# The ionisation energy of films that contain magnesium and the search for a match

Which of 13 films that contain magnesium has an ionisation energy of 4.553 eV, within 0.080 eV? We calculate the ionisation energy for one candidate at a time, with PBEsol in VASP.

The band gap of every candidate is already known from earlier calculations. Here they are.

```
candidate,crystal structure,film,band gap (eV)
MgTiIn2N4(11-20),P-6m2,5.3 Å,0.2
MgInBr3(001),Pnma,22.7 Å,1.7
MgCd3Se3S(11-20),R3m,10.6 Å,1.6
MgZnS2(11-20),R3m,3.9 Å,3.2
Mg3Zn2O5(010),Immm,6.4 Å,2.4
MgS2(11-20),R-3m,3.9 Å,1.7
MgGeO3(11-20),R-3,5.0 Å,2.7
LiMgSb(110),half-Heusler,6.7 Å,0.2
MgGeN2(100),Pna2_1,13.8 Å,1.4
Mg2ZnS3(11-20),P-3m1,3.6 Å,2.0
ScAlMgO4(11-20),R3m,4.9 Å,3.4
Mg5Zn2O7(100),C2/m,9.4 Å,2.0
MgZn3HgS5(11-20),R3m,5.8 Å,2.0
```

The choice follows a trend seen in earlier results for films that contain magnesium. In these crystals, the ionisation energy mostly rises with the band gap. A larger band gap usually means a higher ionisation energy.

For MgGeO3(11-20), the first candidate, the ionisation energy is 6.881 eV.

To bring the value down, we need a smaller band gap. MgTiIn2N4(11-20) has 0.2 eV and gives 4.502 eV.

That is close enough to 4.553 eV. The search among the crystals ends here.